To find a crystal among 11 crystals that contain aluminium with a maximum zone-centre phonon frequency without LO shift of 428.67 cm⁻¹ (within 20.00 cm⁻¹), I calculated candidates one at a time using PET-OMat-S in UPET. For all candidates, the mean atomic mass is known beforehand:

```
candidate   structure  mean atomic mass (u)
Zr2AlInN4        Cmmm                  47.5
ZrHfAl2Pd2      P-62m                  89.4
Al2Ga3Sb5         R3m                  87.2
AlCoNi2          R-3m                  50.8
Al3Sb2As        I-4m2                  66.6
LaAlPb         I4_1md                 124.4
Al5NiCu2         Pmm2                  40.1
YAl2P          P6_222                  43.5
CrAl2B2          Imm2                  25.5
AlCo3SnS2        R-3m                  55.2
Al2Ga2SbN3       P3m1                  44.6
```

The choice is guided by a trend seen in earlier results for crystals that contain aluminium: a higher mean atomic mass mostly goes with a lower maximum zone-centre phonon frequency without LO shift. For Al2Ga2SbN3, the first candidate, the calculation gives 699.12 cm⁻¹. To bring the value down, Al2Ga3Sb5 is next, as its mean atomic mass is higher (87.2 u). The result is 317.34 cm⁻¹. Drawing a straight line through the last two points, the target sits near a mean atomic mass of 74.8 u. The closest remaining candidate is Al3Sb2As at 66.6 u, which gives 342.73 cm⁻¹. With the last result too low, AlCo3SnS2 follows (mean atomic mass 55.2 u, which is lower), and it gives 437.46 cm⁻¹. It falls within the tolerance, so the crystal has been found.